Among 11 crystals of four elements, we looked for an effective electron mass of 1.5 mₑ to within 0.1 mₑ, calculating one candidate at a time with WC in Quantum ESPRESSO 7.5. Structure relaxation had been done in advance, with PBE.

Earlier calculations had given the band gap for every candidate, as shown in the following table.

```
candidate          band gap (eV)
KZr2BiO6 (C2/m)              3.0
LuGa2InO6 (Cm)               1.8
MgCd3Se2S2 (Cmm2)            1.0
MgZn3Cd2O6 (P31m)            0.6
HfAl2PbO6 (Imm2)             3.1
Ta4AgBiO12 (P-1)             2.5
CsTlAs2F12 (P-1)             4.8
Ba2ZrTiO6 (Amm2)             2.8
NaLiNb2O6 (R3)               3.2
AlIn2AsP2 (P3m1)             0.4
AlGaBN3 (P3m1)               3.1
```

Earlier results had shown that, for crystals of four elements, the band gap and effective electron mass mostly rise together, a larger band gap going with a larger effective electron mass. This informed the choice.

First calculated was Ba2ZrTiO6, with an effective electron mass of 0.7 mₑ. The result fell short of the target, so we went to NaLiNb2O6, whose band gap of 3.2 eV is larger. It gave 1.5 mₑ. So this was the crystal in question, found after two runs.